Finding the share of Al replaced by Ga that gives Al2O3 (C2/m) a target density

Using PBE in VASP, we seek the share of Al replaced by Ga for which the density of Al2O3 (C2/m) comes to 4.084 g/cm³, allowing a tolerance of 0.100 g/cm³. Only the settings 0, 25, 50, 75 and 100 % were available for the calculations, and any answer must be drawn from them.

The first run, at 0 %, gives 3.509 g/cm³. With the first run at a limit of the range and its value too low, the search could move in one direction only. It turned next to 50 %, and the result was 4.710 g/cm³. From the last two runs, a linear estimate puts the target at roughly 24 %. At 25 %, the closest setting available, the result is 4.125 g/cm³. The result falls within the tolerance, which ends the search after three runs.